The search is among 13 crystals that contain sulfur. The target is a Young's modulus of 236.7 GPa, within 2.0 GPa. Calculations are made singly, with PET-MAD-S 1.6 in UPET 0.3.1.

Values of volume per atom from earlier calculations are available for all candidates. They are shown here.

| candidate | structure | volume per atom (Å³) |
|---|---|---|
| HfSnS4 | Imma | 23.45 |
| ZnAlInS4 | R3m | 20.43 |
| WMoSO3 | Amm2 | 12.76 |
| AlTlCu2SeS3 | P1 | 21.04 |
| Cu2ZnSnS4 | I-42m | 19.87 |
| NaGaS2 | I-42d | 22.77 |
| Ag10P2S8ICl3 | Cm | 22.11 |
| KNa2S3 | Amm2 | 25.08 |
| LiYS2 | R-3m | 20.42 |
| NbRe3Te4S4 | R3m | 22.15 |
| Zn5Te2Se2S | R3m | 24.34 |
| Sn2Pb4TeSe2S3 | Cm | 28.93 |
| Zn3CdS4 | P3m1 | 20.95 |

Earlier results for crystals that contain sulfur show that those with a larger volume per atom mostly have a lower Young's modulus. This is used to guide the choice.

The search begins with Cu2ZnSnS4. It gives 76.8 GPa.

The value is too low. The next candidate, WMoSO3, has a smaller volume per atom (12.76 Å³). For it, 235.9 GPa is obtained.

The crystal sought has therefore been found.